Calculations with LDA, performed with GPAW, are used to establish at which strain along [100] under uniaxial stress the volume per atom of Al2Ga2AsP3 (Pm) comes to 20.72 Å³ within 0.02 Å³. The settings open to calculation are restricted to -1.6, -0.8, 0, +0.8 and +1.6 %.

A value of 20.62 Å³ results from the first run, at 0 %. The value obtained so far is too low. Since stretching a crystal usually gives it more volume, the next run is made at +0.8 %, which gives 20.72 Å³. This value lies within the tolerance of the target, so the search is concluded after two runs.